The aim was to find the pressure at which the density of CaAl2SnO6 (R32) reached 5.500 g/cm³, within 0.020 g/cm³. This was answered with r2SCAN calculations in VASP 6.6.1. Runs were possible only at the following settings: 0, 5, 10 and 15 GPa.

The first run, at 5 GPa, gave 5.268 g/cm³.

With the value so far too low, the search moved to the side indicated by the physics, because pressure raises the density. The run at 10 GPa gave 5.391 g/cm³.

A linear estimate from the last two runs put the target at about 14.4 GPa. The run was made at 15 GPa, the nearest available, and gave 5.504 g/cm³.

This was close enough to 5.500 g/cm³, and the search was closed after three runs.